We calculate the volume per atom of Si3Ge4Sn2C (Imm2) with GFN1-xTB in tblite 0.8.0 at several values of the biaxial strain in the (001) plane until it equals 21.92 Å³ within 0.02 Å³. Runs are possible only at -1, 0, +1 and +2 %.

The run at -1 % comes out at 21.51 Å³. Because stretching a crystal usually gives it more volume, a value that is too low calls for 0 %. Result: 21.67 Å³. The last two runs, joined by a straight line, point to about +1.6 %. At +2 %, the closest available, the result is 21.93 Å³. The target of 21.92 Å³ is met within the tolerance, and the search stops here.